Which of these 9 crystals of space group R-3c has a maximum zone-centre phonon frequency without LO shift of 843 cm⁻¹, to within 20 cm⁻¹? We find out by calculating candidates one after another with PBE in VASP 6.6.1. Here is the known mean atomic mass for every candidate.

| candidate | mean atomic mass (u) |
|---|---|
| LiNbO3 | 30 |
| CaSiO3 | 23 |
| LaAlO3 | 43 |
| Ga2S3 | 47 |
| GaInO3 | 47 |
| Ca4PdO6 | 33 |
| Ba4PdO6 | 68 |
| Sr4PdO6 | 50 |
| Mg4PdO6 | 27 |

Earlier results for crystals of space group R-3c show that a higher mean atomic mass mostly goes with a lower maximum zone-centre phonon frequency without LO shift. We use that to guide the choice. We start with Ga2S3. Its maximum zone-centre phonon frequency without LO shift is 346 cm⁻¹. Below target, so on to CaSiO3, where the mean atomic mass is lower (23 u). It gives 858 cm⁻¹. This crystal fits the requirement, which wraps up the search after two runs.